This page records a search among 12 films with (010) faces that contain selenium for an ionisation energy of 5.19 eV (tolerance 0.04 eV). Calculations were done one by one with PBE in SIESTA 5.4.2. I used structures that had already been relaxed with PBEsol.

The band gap of each candidate is already known from earlier calculations, and I list it in the table below.

| candidate | crystal structure | film | band gap (eV) |
|---|---|---|---|
| Pb6SeS5(010) | C2/m | 12.6 Å | 1.0 |
| Zn2SeS(010) | Cm | 9.7 Å | 2.5 |
| LiAsSe2(010) | Cc | 5.4 Å | 1.0 |
| Cd5Te4Se(010) | R3m | 9.1 Å | 1.6 |
| Ba2Bi2Se3O2(010) | C2/m | 4.2 Å | 2.4 |
| Zn5TeSe3S(010) | Imm2 | 8.0 Å | 1.9 |
| Pb2TeSe(010) | Pmc2_1 | 15.0 Å | 0.4 |
| Ge4Te2SeS(010) | Cm | 4.0 Å | 0.6 |
| PdPtSe4(010) | P2_1/c | 8.9 Å | 0.3 |
| Ga2Se3(010) | Cc | 17.5 Å | 1.4 |
| Pb3TeSe2(010) | P2_1/m | 8.8 Å | 1.0 |
| HgPb3Te3Se(010) | Amm2 | 12.1 Å | 1.1 |

I chose the next candidate using a trend from earlier results for films with (010) faces that contain selenium: where the band gap is larger, the ionisation energy is mostly higher as well. First candidate: Pb6SeS5(010), with 4.31 eV. That is too low, so next is a crystal with a larger band gap: Zn5TeSe3S(010), with 1.9 eV. It gives 5.16 eV. This crystal is the match, and the search is finished after two runs.